Using MACE at the MACE-MPA-0 level, we calculate the bulk modulus of 10 crystals that contain nitrogen one at a time until a value of 88.5 GPa, within 6.0 GPa, is found. The candidates are listed below together with their volume per atom, as obtained in earlier calculations.

| candidate | volume per atom (Å³) |
|---|---|
| AlGa7P6N2 (R3m) | 18.333 |
| YScAlInN4 (Cm) | 12.406 |
| Si3N2O3 (Cmc2_1) | 9.412 |
| GaIn4Sb4N (Cm) | 29.582 |
| TaNb3N4 (C2/m) | 11.165 |
| Zn4Si3GeN8 (P1) | 10.929 |
| Sc2AlIn3N6 (P1) | 14.553 |
| NbCr2N3 (Immm) | 9.461 |
| Sc2Al3InN6 (P1) | 12.590 |
| TaSeN (P2_1/c) | 14.847 |

Previous results for crystals that contain nitrogen reveal an inverse correlation: those with a larger volume per atom mostly exhibit a lower bulk modulus. This informs the order of evaluation. The initial calculation, for Sc2Al3InN6, returns a bulk modulus of 146.0 GPa. Since the result lies above the target, the next candidate should have a larger volume per atom. The choice is AlGa7P6N2 (18.333 Å³), giving 88.6 GPa. Agreement with 88.5 GPa is achieved within the tolerance, identifying this crystal as the one sought.